To find the biaxial strain in the (001) plane for which the mean nearest-neighbour distance of TbAs (rock salt) equals 2.81 Å within 0.01 Å, we run a series of PBEsol calculations in VASP 6.6.1. Runs are only possible at the following settings: -2.25, -1.5, -0.75 and 0 %.

The search begins at -1.5 %, with a result of 2.84 Å.

It is well established that stretching a crystal usually moves its atoms apart. With the current value too high, the sensible next choice is -2.25 %, and it yields 2.81 Å. The result falls within the tolerance, which completes the search in two runs.